**Picking a crystal with a set electron affinity from sheets that contain tungsten**

To find a crystal among 11 sheets that contain tungsten with an electron affinity of 3.717 eV (within 0.090 eV), I calculated candidates one at a time using rev-vdW-DF2 in Quantum ESPRESSO 7.5.

Here is the mean nearest-neighbour distance for each candidate, taken from earlier calculations:

```
candidate                    form  mean nearest-neighbour distance (Å)
WTe2       turned 180°, Te over W                                 2.74
WS3                  single layer                                 2.23
W2SeS3                   2 layers                                 2.44
WCl2O2               single layer                                 1.99
WS2                      4 layers                                 2.42
WO2F2                    3 layers                                 1.82
WMoTe4                   2 layers                                 2.74
WTeSe                    4 layers                                 2.62
WMoSe4               single layer                                 2.54
WMoS4                    2 layers                                 2.41
WSe2         parallel, Se over Se                                 2.54
```

To pick the next candidate, it helps that earlier results for sheets that contain tungsten show the electron affinity mostly falling as the mean nearest-neighbour distance rises: a larger mean nearest-neighbour distance tends to mean a smaller electron affinity.

1. The first candidate is WMoSe4, and its electron affinity comes out as 3.923 eV.
2. With the last result too high, WTeSe follows (mean nearest-neighbour distance 2.62 Å, which is larger), and it gives 3.685 eV.

With that, the search is over, since this crystal meets the target within tolerance.